We calculate the minimum direct gap of Cs2SiF6 (Fm-3m) with HSE06@PBE in GPAW 26.7.0 at several values of the pressure until it equals 10.511 eV within 0.050 eV. Structures: relaxed with PBEsol before these calculations. Runs can be made at 0, 2.5, 5 and 10 GPa only.

The first run, at 0 GPa, gives 9.473 eV. With the extreme setting the value is too low, which leaves settings on one side only. 2.5 GPa comes next and gives 10.008 eV.

The last two runs, joined by a straight line, point to about 4.9 GPa. At 5 GPa, the closest available, the result is 10.357 eV. Going on in the same direction, the run at 10 GPa gives 10.544 eV. The target of 10.511 eV is met within the tolerance, and the search stops here.

The table below gathers these runs in sequence.

| pressure (GPa) | minimum direct gap (eV) |
|---|---|
| 0 | 9.473 |
| 2.5 | 10.008 |
| 5 | 10.357 |
| 10 | 10.544 |